The aim was a bulk modulus of 67.19 GPa for Al3In3As2P4 (Cm), within 0.90 GPa, by adjusting the share of P replaced by Sb. All runs were MACE-MPA-0+D3(BJ) calculations in MACE. I should mention that I'm limited to 25, 50, 75 and 100 %, and runs at any other setting aren't possible.

At 75 %, the starting point, the result was 59.21 GPa.

Since the result is below the target and one run says nothing about the direction, I ran a second calculation at 100 %, which came to 53.74 GPa.

Fitting a straight line to the last two runs points to about 39 %. The run at 50 %, as close to that as the settings allow, gave 66.77 GPa.

That falls within the tolerance, so no further runs were needed.